**Matching a set effective electron mass within crystals that contain oxygen**

Question: which of 11 crystals that contain oxygen has an effective electron mass of 0.335 mₑ, within 0.030 mₑ? We calculate the effective electron mass with PBEsol in GPAW, one candidate at a time.

For every candidate, the minimum direct gap is available from earlier calculations. They are listed below.

```
candidate,structure,minimum direct gap (eV)
KScZr2O6,Amm2,3.76
Na2WSnO6,R-3,3.06
SrCaTi2O6,P4mm,2.42
NaInI2O6,Pc,1.09
Si2Bi3PO14,P1,0.72
Al8C4S3O,R3m,0.30
Sr2ZrHfO6,Amm2,3.82
Mg2GeSnO6,Cm,0.60
ZrSnO3,P4mm,2.01
MgZnCdO3,Cm,0.80
Ba2ZrHfO6,P4/mmm,3.43
```

In earlier results for crystals that contain oxygen, minimum direct gap and effective electron mass mostly rise together: a larger minimum direct gap, a larger effective electron mass. That tells us where to look.

1. The first crystal calculated is KScZr2O6. Result: 1.462 mₑ.
2. Since that is too high, we pick a crystal with a smaller minimum direct gap, namely Al8C4S3O at 0.30 eV. It gives 0.319 mₑ.

This is the crystal that was sought, with a value matching 0.335 mₑ.